A crystal with the wanted effective hole mass among crystals of space group R3

Which of these 10 crystals of space group R3 has an effective hole mass of 2.239 mₑ, within 0.050 mₑ? I calculated the effective hole mass one candidate at a time with LDA in CP2K. From earlier calculations, the band gap of each candidate is already known:

```
candidate,band gap (eV)
SbAsI6,1.78
Al3InO6,3.73
Al3BiO6,2.50
MgCdGe2O6,2.61
Cd2BiSbO6,1.53
YGa2InO6,2.43
Si13C,0.65
AlBi3O6,2.11
Mg2TiGeO6,3.34
MgZnGe2O6,3.16
```

Earlier results for crystals of space group R3 show that those with a larger band gap mostly have a larger effective hole mass as well. That guides which candidate to try.

1. I started with MgZnGe2O6, which gives an effective hole mass of 2.078 mₑ.
2. That's too low, so next is a crystal with a larger band gap: Mg2TiGeO6, at 3.34 eV. It gives 1.587 mₑ.
3. Against the rule of thumb, Mg2TiGeO6 moved away from the target. Band gap is a guide, not the whole story. To raise the value, a crystal with a larger band gap is needed. Al3InO6, with 3.73 eV, gives 2.253 mₑ.

This crystal fits the target of 2.239 mₑ. The search ends here.